In this part I wanted to find out at which pressure the volume per atom of Ba3ZnP2S (P4/mmm) reaches 32.5 Å³, within 0.1 Å³. To answer this I ran calculations with PBE in Quantum ESPRESSO 7.5. Runs were possible only at 0, 0.5, 1 and 1.5 GPa, so I had to choose from these values.

For a starting point I chose 0 GPa. This gave 33.8 Å³. Because pressure lowers the volume per atom, and my value was too high, I tried 1 GPa next and obtained 32.9 Å³.

From a linear estimate based on the last two runs, the target should be at about 1.44 GPa. I ran the closest available setting, 1.5 GPa, and got 32.5 Å³. That is close enough to the target of 32.5 Å³, and the search ended after three runs.